Here the goal is a volume per atom of 21.521 Å³ for Zn5Hg3S8 (Pm), within 0.010 Å³, and the setting to vary is strain along [010] under uniaxial stress. All runs use PET-OMAD-S in UPET. Runs were only possible at 0, +1, +2 and +3 %, so the answer is limited to those points.

A first run at 0 % yields 21.316 Å³.

Here the physics helps: stretching a crystal usually gives it more volume. With the current value too low, the search moves to +1 %, giving 21.391 Å³.

Drawing a straight line through the last two points puts the target near +2.7 %. At +3 %, the closest setting available, the result is 21.528 Å³.

With that, the target is met within tolerance and no further runs are needed.